Of 14 crystals of three elements, one is sought whose longitudinal speed of sound comes to 6.55 km/s, within 0.10 km/s. Each candidate is calculated in turn with HSEsol in the unnamed code. The table gives the volume per atom of the candidates, known from earlier calculations.

| candidate | structure | volume per atom (Å³) |
|---|---|---|
| InNiSn | half-Heusler | 18.8 |
| SrNiF6 | R-3m | 11.8 |
| NiPd2Sn | P4/mmm | 14.4 |
| ZrTaC2 | P-3m1 | 11.7 |
| Y3CdN | Pm-3m | 21.9 |
| Y3InO6 | R3 | 13.7 |
| Y3ZnN | Pm-3m | 21.2 |
| MgScCu2 | Heusler | 15.9 |
| HfZn3Ga3 | R-3m | 17.6 |
| WSiGe | I4mm | 13.9 |
| Ta6AlNi | Pm-3 | 16.4 |
| HfZn3Al3 | R-3m | 17.8 |
| CdPb3Se4 | Pm-3m | 26.9 |
| CrMoP2 | P-3m1 | 12.7 |

For crystals of three elements, earlier results link a larger volume per atom to a lower longitudinal speed of sound in most cases. The choice of the next candidate follows this trend.

1. The calculation for HfZn3Al3 comes first and yields 5.22 km/s.
2. The result is too low. A crystal with a smaller volume per atom follows, Y3InO6 at 13.7 Å³, and gives 6.60 km/s.

Its result meets the target of 6.55 km/s within the tolerance, and the search among the crystals ends.